The minimum direct gap of 9 crystals of space group Cm is calculated one candidate at a time, with mBJ in VASP 6.6.1, until one comes within 0.1 eV of 0.4 eV. Structural relaxation preceded these calculations and was performed with r2SCAN. The mean atomic mass of each candidate is already known and is listed below.

| candidate | mean atomic mass (u) |
|---|---|
| Ga3In4Sb4As3 | 99 |
| In3SbAsP | 95 |
| MgZnSe2 | 62 |
| MgZnO2 | 30 |
| Si7SnC8 | 26 |
| MgSnS3 | 48 |
| Al6GaP7 | 32 |
| MgZnTe2 | 86 |
| MgZnS2 | 38 |

Previous results for crystals of space group Cm show mean atomic mass and minimum direct gap varying in opposite directions in most cases, those with a higher mean atomic mass having a smaller minimum direct gap. This was used to direct the search.

Starting with Si7SnC8, the calculated value is 2.4 eV.

This result is too high, so a crystal with a higher mean atomic mass is taken next: MgZnTe2, with 86 u. It gives 2.8 eV.

Contrary to the rule of thumb, MgZnTe2 gives a value further from the target. The mean atomic mass is therefore not the sole factor, and the search goes on. Since the result is too high, Ga3In4Sb4As3 is chosen next for its higher mean atomic mass of 99 u. Its calculated value is 0.4 eV.

As the result lies within the tolerance, the search ended with this crystal.